In this exercise we search among 12 crystals that contain aluminium for one whose formation energy is −0.610 eV/atom within 0.050 eV/atom. Each candidate is calculated in turn with LDA in CP2K.

We start from what earlier calculations have already established, namely the volume per atom of each candidate, given in the table that follows.

```
candidate       structure  volume per atom (Å³)
AlIn5Bi6            P-4m2                  28.4
Al2Ga2Sb3As           R3m                  26.6
Al4AsP3             I-42m                  20.6
AlGaIn2Sb3As         Amm2                  29.2
Al3AsPN              P3m1                  17.1
AlAgSb2Se5           P3m1                  22.5
Al2BBiO6               C2                  11.6
AlGaIn2N4           P-4m2                  12.8
Al2GaCd3Bi3Te3         Cm                  32.0
Al2Ga5InAs8            Cm                  22.9
ScAlGaN3             Imm2                   9.5
AlGa3SbPN2             Pm                  16.8
```

For crystals that contain aluminium, earlier results indicate that volume per atom and formation energy mostly rise together: those with a larger volume per atom tend to have a higher formation energy. We let this steer the search.

The first candidate is Al2BBiO6, and its formation energy comes out as −2.543 eV/atom. Since the result is too low, we choose Al2GaCd3Bi3Te3, whose volume per atom of 32.0 Å³ is larger. The calculation gives −0.178 eV/atom. Joining the last two results by a straight line, we expect the target near a volume per atom of 28.3 Å³. The closest remaining candidate is AlIn5Bi6, at 28.4 Å³, which yields 0.016 eV/atom. With AlIn5Bi6 the value moved the wrong way, which shows that the volume per atom is not the only thing that matters. We carry on. Since the result is too high, we choose AlAgSb2Se5, whose volume per atom of 22.5 Å³ is smaller. The calculation gives −0.328 eV/atom. A straight line through the last two results puts the target at a volume per atom of about 17.7 Å³. Of the candidates left, Al3AsPN comes nearest with 17.1 Å³, and it gives −0.615 eV/atom. The result meets the condition, so this is the crystal sought, found after five runs.